Which of 13 films that contain fluorine has an ionisation energy of 3.4 eV, within 0.2 eV? We calculated the ionisation energy with PBEsol in VASP, one candidate at a time. For each candidate, the band gap is already available from earlier calculations and is given in the table below.

```json
[
  {"candidate": "BaCaF4(11-20)", "crystal structure": "R-3m", "film": "10.3 Å", "band gap (eV)": 5.5},
  {"candidate": "MgZnHF3(110)", "crystal structure": "Cmcm", "film": "9.0 Å", "band gap (eV)": 5.2},
  {"candidate": "BeF2(10-11)", "crystal structure": "P6_222", "film": "10.0 Å", "band gap (eV)": 6.1},
  {"candidate": "Li2BrF(11-20)", "crystal structure": "–", "film": "8 Å, F at the surface", "band gap (eV)": 4.9},
  {"candidate": "SrF2(111)", "crystal structure": "fluorite", "film": "16.6 Å", "band gap (eV)": 6.5},
  {"candidate": "Na3Cu2F5(110)", "crystal structure": "I4/mmm", "film": "7.1 Å", "band gap (eV)": 0.6},
  {"candidate": "Cs2NiF6(110)", "crystal structure": "Fm-3m", "film": "9.4 Å", "band gap (eV)": 1.4},
  {"candidate": "Cs2PdF6(110)", "crystal structure": "Fm-3m", "film": "9.5 Å", "band gap (eV)": 2.0},
  {"candidate": "NaAsF6(001)", "crystal structure": "Fm-3m", "film": "8.1 Å", "band gap (eV)": 5.3},
  {"candidate": "BaSrNF(11-20)", "crystal structure": "R3m", "film": "5.8 Å", "band gap (eV)": 0.4},
  {"candidate": "CsBrF6(11-20)", "crystal structure": "R-3", "film": "11.9 Å", "band gap (eV)": 3.8},
  {"candidate": "Cs2IF(100)", "crystal structure": "P4/mbm", "film": "17.4 Å", "band gap (eV)": 2.6},
  {"candidate": "CaHF(110)", "crystal structure": "half-Heusler", "film": "9.5 Å", "band gap (eV)": 3.9}
]
```

Among films that contain fluorine, a larger band gap has mostly been found together with a higher ionisation energy in earlier results, and the selection of candidates was guided accordingly.

1. The first candidate, NaAsF6(001), gives an ionisation energy of 9.9 eV.
2. The value lies above the target. The next candidate, BaSrNF(11-20), has a smaller band gap of 0.4 eV and gives 2.2 eV.
3. Linear estimation from the two most recent results points to a band gap of about 1.2 eV. Among the remaining crystals, Cs2NiF6(110), with 1.4 eV, is closest and gave 7.4 eV.
4. A straight line through the two most recent results meets the target at a band gap near 0.6 eV. The nearest remaining candidate, Na3Cu2F5(110) with 0.6 eV, gives 3.2 eV.

The result lies within the tolerance, and this crystal is therefore the one sought.